We ask at which biaxial strain in the (001) plane the volume per atom of Co (fcc) reaches 11.145 Å³, within 0.030 Å³, and answer with EAM calculations in LAMMPS 22 Jul 2025. Here the calculation accepts only a few settings, namely -2.4, -1.2, 0, +1.2 and +2.4 %.

At 0 %, our first run yields 11.320 Å³.

The value so far is too high. Since stretching a crystal usually gives it more volume, we move to -2.4 %, which gives 11.057 Å³.

A straight line through the last two runs reaches the target at about -1.6 %. The nearest available setting is -1.2 %, which gives 11.196 Å³.

We find no setting within the tolerance. The results for -2.4 % and -1.2 % enclose the target, 11.145 Å³, and -1.2 % lies closest at 11.196 Å³. Drawing a straight line between the two, we estimate the target at about -1.6 %.